# How pressure controls the entropy at 298 K of NbFeSb (half-Heusler)

The task: find the pressure at which the entropy at 298 K of NbFeSb (half-Heusler) comes to 27.23 J/(K·mol of atoms), within 0.10 J/(K·mol of atoms). The runs use PBEsol in VASP. The choice of settings is fixed. Calculations can be done at 0, 3, 6 and 12 GPa, and at no other values.

The search begins at 0 GPa, with a result of 27.83 J/(K·mol of atoms). The first run used the setting at one end of the range. Its result was too high. Only settings on one side remain, so 6 GPa comes next. It gives 26.74 J/(K·mol of atoms). By a straight line through the last two points, the target lies at about 3.3 GPa. The run at 3 GPa, the nearest setting, gives 27.26 J/(K·mol of atoms). Target reached: 3 GPa gives 27.26 J/(K·mol of atoms). The search needed three runs.

Below, the same runs are shown as a table, from first to last.

| pressure (GPa) | entropy at 298 K (J/(K·mol of atoms)) |
|---|---|
| 0 | 27.83 |
| 6 | 26.74 |
| 3 | 27.26 |